Which of 11 films with (010) faces that contain lead has a surface energy of 0.43 J/m², within 0.02 J/m²? We answer this by calculating one candidate at a time with PBEsol in the unnamed plane-wave code.

The table below lists the mean nearest-neighbour distance of each candidate, known from earlier calculations.

```
candidate         crystal structure    film  mean nearest-neighbour distance (Å)
Cd4PbS5(010)                   C2/m   7.8 Å                               2.5453
SiGe2Pb(010)                 Pmn2_1   8.5 Å                               2.4526
Pb7Se2S5(010)                  C2/m   8.5 Å                               2.7389
HgSnPb2(010)                     Cm   6.8 Å                               3.0131
PbO2(010)                      Pbcn  11.9 Å                               2.1248
Pb5Te2Se2S(010)                 R3m   4.4 Å                               2.8196
La3Pb7(010)                    Cmmm  13.0 Å                               3.3346
SnPb4Se5(010)                  R-3m   6.4 Å                               2.8120
SiGe3SnPb2C(010)               Amm2  16.6 Å                               2.3525
ZrTiPb2O6(010)                 Amm2  16.0 Å                               2.0291
MgSn2Pb2Se5(010)               Imm2  12.0 Å                               2.7631
```

The choice is guided by earlier results for films with (010) faces that contain lead. In those, crystals with a larger mean nearest-neighbour distance mostly show a lower surface energy.

1. We begin with SiGe2Pb(010). Result: 0.63 J/m².
2. That is too high, so a crystal with a larger mean nearest-neighbour distance is next: MgSn2Pb2Se5(010), with a mean nearest-neighbour distance of 2.7631 Å. It gives 0.20 J/m².
3. Linear estimate from the last two points: a mean nearest-neighbour distance of about 2.5970 Å. The closest remaining candidate is Cd4PbS5(010), at 2.5453 Å, and it yields 0.56 J/m².
4. A straight line through the two latest points gives a mean nearest-neighbour distance of about 2.6240 Å. The nearest candidate left is Pb7Se2S5(010) (2.7389 Å), which gives 0.48 J/m².

After four runs, the search comes to an end without finding the crystal. With a target of 0.43 J/m², the results and the guiding rule narrow the mean nearest-neighbour distance to the range from 2.7389 Å to 2.7631 Å. None of the candidates not yet computed lies inside it. The result closest to the target was that of Pb7Se2S5(010), at 0.48 J/m².